Pressure needed for a chosen lattice parameter c in Sr4ScNbSe8 (C2/m)

Target: a lattice parameter c of 9.927 Å for Sr4ScNbSe8 (C2/m), within 0.020 Å. Setting: pressure. Method: PBE in GPAW. For this, the options are 0, 2, 4 and 6 GPa, with nothing outside that list.

At 0 GPa, the first result is 10.217 Å.

The value so far is too high. Since pressure usually shortens the lattice parameters, the next run uses 4 GPa, which gives 9.934 Å. That falls within tolerance, which finishes the search in two runs.